# The mean nearest-neighbour distance of crystals that contain phosphorus and a search for a target value

We look for a mean nearest-neighbour distance of 1.476 Å, within 0.040 Å, among 11 crystals that contain phosphorus. The mean nearest-neighbour distance is calculated with PBE+D3(BJ) in CP2K, one candidate at a time. The table below gives the known mean atomic mass of each candidate.

```
candidate          mean atomic mass (u)
In3AsP2 (P3m1)                     80.2
Al5AsP4 (Imm2)                     33.4
Al2In4SbP5 (Pm)                    65.8
GaSb2AsP2 (I-4m2)                  75.0
Al4AsP3 (Amm2)                     34.5
GaIn2As2P (Imm2)                   80.0
Rb4PF (P-6m2)                      65.3
Hg2PBr (R-3m)                     128.0
CsPH2O4 (P2_1)                     28.7
Rb4PCl (P-6m2)                     68.0
Ga2In3As4P (R3m)                   81.5
```

Among crystals that contain phosphorus, a higher mean atomic mass mostly goes with a larger mean nearest-neighbour distance, according to earlier results. That helps us pick the next candidate.

First up is Al5AsP4, with a mean nearest-neighbour distance of 2.370 Å.

Too high. The next candidate should have a lower mean atomic mass. We choose CsPH2O4, whose mean atomic mass is 28.7 u, and get 1.468 Å.

CsPH2O4 gives 1.468 Å. That meets the target of 1.476 Å. It took two runs.